Adjustment of the share of Ir replaced by Ag for a chosen distance to the site's neighbours of Ir (fcc)

This section determines the share of Ir replaced by Ag at which Ir (fcc) has a distance to the site's neighbours of 2.7743 Å, to within 0.0003 Å, using SevenNet-l3i5 calculations in SevenNet. Only a fixed set of settings could be run, namely 0, 1.85, 3.7 and 6.25 %.

My first calculation was made at 6.25 % and gave 2.7770 Å.

Since the first result, taken at the outermost setting, was too high, only one direction was left to explore. The next run used 1.85 % and returned 2.7737 Å.

Because the target lies between the results for 1.85 % and 6.25 %, the next setting was 3.7 %, giving 2.7744 Å.

Since this value lies within the tolerance, no further runs were needed, and the search took three runs in total.